The aim is to find, among 10 crystals that contain tin, one with a mean nearest-neighbour distance of 1.938 Å, within 0.040 Å. Candidates are calculated one by one with TPSS in VASP.

Known mean atomic masses of the candidates:

<table>
<tr><th>candidate</th><th>mean atomic mass (u)</th></tr>
<tr><td>Hg2Sn (antifluorite)</td><td>173</td></tr>
<tr><td>In2AuSn2 (I4mm)</td><td>133</td></tr>
<tr><td>MgSnSbP (I2_12_12_1)</td><td>74</td></tr>
<tr><td>In4Au3Sn2 (P3m1)</td><td>143</td></tr>
<tr><td>Ge7Sn (Cm)</td><td>78</td></tr>
<tr><td>HfSnO3 (cubic perovskite)</td><td>69</td></tr>
<tr><td>GeSnO4 (Cmmm)</td><td>43</td></tr>
<tr><td>SnSiO4 (Pc)</td><td>35</td></tr>
<tr><td>Sr2TiSnO6 (P4/mmm)</td><td>44</td></tr>
<tr><td>Cd2SnPb2S5 (R3m)</td><td>92</td></tr>
</table>

The choice draws on earlier results for crystals that contain tin: there, a higher mean atomic mass usually comes with a larger mean nearest-neighbour distance.

Candidate one is HfSnO3, at 2.229 Å. Too high, so the search moves to a lower mean atomic mass and takes GeSnO4 (43 u), which yields 1.949 Å. This is the crystal the search was looking for.